Setting the pressure to get the target lattice parameter c for TiAlBi2O6 (P4/mmm)

My goal was a lattice parameter c of 7.71 Å for TiAlBi2O6 (P4/mmm), within 0.01 Å, by adjusting the pressure. I did the calculations in MACE at the MACE-MPA-0 level. Any run I do has to be at one of 0, 3, 6 and 9 GPa, as no other settings are possible.

I began with 0 GPa, which gave 7.75 Å.

The last result was too high, and since pressure usually shortens the lattice parameters, 3 GPa was the sensible next setting. That run gave 7.71 Å.

This is close enough to 7.71 Å, and the search ended with that run.